The question is which share of Ca replaced by Mg gives Ca4LiB3N6 (Im-3m) a volume per atom of 11.3 Å³, to within 0.1 Å³. I answered it with r2SCAN calculations in the unnamed code. Runs are only available at 0, 25, 50, 75 and 100 %.

Starting at 25 %: 12.0 Å³. Too high. With one point the direction is unclear, so a second run at 0 % gives 12.7 Å³. A straight line through the last two runs reaches the target at about 50 %. The nearest available setting is 50 %, which gives 11.3 Å³. Close enough to 11.3 Å³, so that ends the search after three runs.